Searching crystals of space group P2/m for a crystal with a given density

Among 11 crystals of space group P2/m, the search looks for one with a density of 6.239 g/cm³, within 0.200 g/cm³. Each candidate is calculated separately with r2SCAN in the unnamed plane-wave code.

The known mean atomic mass of the candidates is as follows.

```
candidate	mean atomic mass (u)
Li2YSbTe4	91.9
SiGe3	61.5
Al2CuAg	56.3
In2Ag9Bi	117.5
Ca3ZnCu2O6	34.1
SiGe3O8	31.2
SrCu2N2	48.5
HfNbMo2N4	64.9
ZrHfMo2N4	64.7
AgMo3	98.9
WMo3N4	66.0
```

Earlier results for crystals of space group P2/m show that those with a higher mean atomic mass mostly have a higher density. The search uses this to choose the next candidate.

For ZrHfMo2N4, the first candidate, the result is 9.765 g/cm³. With the value too high, SiGe3O8 follows, with a lower mean atomic mass of 31.2 u. It yields 5.804 g/cm³. Drawing a straight line through the last two results places the target near a mean atomic mass of 34.9 u. Next is Ca3ZnCu2O6 (34.1 u), which gives 4.793 g/cm³. Contrary to the rule of thumb, Ca3ZnCu2O6 lies further from the target, which shows that mean atomic mass alone does not decide. The search goes on. With the value too low, SrCu2N2 follows, with a higher mean atomic mass of 48.5 u. It yields 5.770 g/cm³. The last two results define a straight line that meets the target at a mean atomic mass of about 55.4 u. The nearest remaining candidate, Al2CuAg at 56.3 u, yields 6.282 g/cm³. The value meets the target 6.239 g/cm³ within the tolerance, so this crystal is the result of the search.